Which of the crystals of space group P-3m1 that contain carbon has the wanted density

We are looking for a crystal among 12 crystals of space group P-3m1 that contain carbon whose density is 8.11 g/cm³, give or take 0.40 g/cm³. Each candidate is calculated separately with PBE in the unnamed code. For every candidate, the mean atomic mass is known beforehand and listed here.

```
candidate,mean atomic mass (u)
HfC4,45.31
Si3C2,21.66
ZrTi2C3,37.17
ZrC,51.62
Sn4C,97.37
Ta2C3,79.59
CrC5,18.68
W3C2,115.11
AlC,19.50
Zn2C3,33.36
Ru2C3,47.63
Si2B2C,17.96
```

The choice is guided by what earlier results show for crystals of space group P-3m1 that contain carbon: where the mean atomic mass is higher, the density is mostly higher as well.

The search begins with AlC. Its density is 2.66 g/cm³.

To bring the result up, we choose Ru2C3, whose mean atomic mass of 47.63 u is higher. Its result is 8.14 g/cm³.

Ru2C3 gives 8.14 g/cm³, close enough to 8.11 g/cm³, so we stop here after two runs.